The goal was to identify which of 11 crystals of two elements has a Young's modulus of 201.7 GPa to within 4.0 GPa. For this purpose, the Young's modulus was calculated with MEAM in LAMMPS, one candidate after another. The candidates and their mean nearest-neighbour distance, taken from earlier calculations, are summarised in the following table.

| candidate | mean nearest-neighbour distance (Å) |
|---|---|
| FePd (P3m1) | 2.60 |
| MnFe3 (Cmmm) | 2.48 |
| Cu5Pt (Cmmm) | 2.57 |
| NiCu6 (C2/m) | 2.53 |
| CrNi3 (P-6m2) | 2.50 |
| MnFe3 (P2/m) | 2.48 |
| Co7Pt (Fm-3m) | 2.58 |
| Ni3Pd2 (I4/mmm) | 2.55 |
| Ti3Ni5 (Amm2) | 2.49 |
| SiC (wurtzite) | 1.89 |
| NiCu4 (R-3m) | 2.53 |

Earlier results for crystals of two elements link a larger mean nearest-neighbour distance to a lower Young's modulus in most cases, and this tendency served as a guide in choosing among them. The search started with FePd, whose Young's modulus comes out as 128.9 GPa. As the value lies below the target, the search continued with MnFe3 (Cmmm), which has a smaller mean nearest-neighbour distance of 2.48 Å and gives 200.1 GPa. Its value matches the target of 201.7 GPa within the tolerance, so this is the crystal that was sought.